The task is to find, among 13 films with (111) faces that contain platinum, a crystal whose surface energy is 1.1 J/m² within 0.1 J/m². Each candidate is calculated in turn with PBEsol, using VASP 6.6.1. Table: mean nearest-neighbour distance for each candidate, taken from earlier calculations.

```
candidate   crystal structure    film  mean nearest-neighbour distance (Å)
Al2Pt(111)       antifluorite   6.8 Å                               2.4931
Ag3Pt(111)         Cu3Au type   6.9 Å                               2.8006
Au3Pt(111)         Cu3Au type   7.0 Å                               2.8259
PrPt3(111)         Cu3Au type   4.7 Å                               2.7852
In2Pt(111)       antifluorite   3.7 Å                               2.7182
HgPt3(111)         Cu3Au type  11.5 Å                               2.7906
CdPt3(111)         Cu3Au type   4.6 Å                               2.7388
Cu3Pt(111)         Cu3Au type   8.5 Å                               2.5622
VPt3(111)          Cu3Au type   6.7 Å                               2.6713
NdPt3(111)         Cu3Au type   4.7 Å                               2.7736
InPt3(111)         Cu3Au type   4.6 Å                               2.7389
TiPt3(111)         Cu3Au type   9.0 Å                               2.6257
PtRu3(111)         Cu3Au type   4.4 Å                               2.5573
```

Earlier results for films with (111) faces that contain platinum show that those with a larger mean nearest-neighbour distance mostly have a lower surface energy. This guides the choice of the next candidate.

Starting with NdPt3(111), the surface energy comes out as 1.4 J/m². The value exceeds the target. A crystal with a larger mean nearest-neighbour distance is next, Ag3Pt(111) with 2.8006 Å, and it gives 1.2 J/m². Its value matches the target of 1.1 J/m² within the tolerance, so this is the crystal we were looking for.